## On the biaxial strain in the (010) plane required for a given volume per atom of PbAs2S4 (Pnma)

This section seeks the biaxial strain in the (010) plane that brings the volume per atom of PbAs2S4 (Pnma) to 23.3 Å³ within 0.1 Å³, using a series of PBE calculations in GPAW. The set of settings at which calculations were possible is limited to -0.75, 0, +0.75 and +1.5 %.

The search begins at 0 %, where the value obtained is 23.5 Å³. At this stage the result is too high. It is known that stretching a crystal usually gives it more volume, and the search therefore moves to -0.75 %. This setting gives 23.2 Å³.

This lies within the tolerance around the target of 23.3 Å³, and the search ends after two runs. An interpolation between the runs places the exact value of 23.3 Å³ at approximately -0.500 %.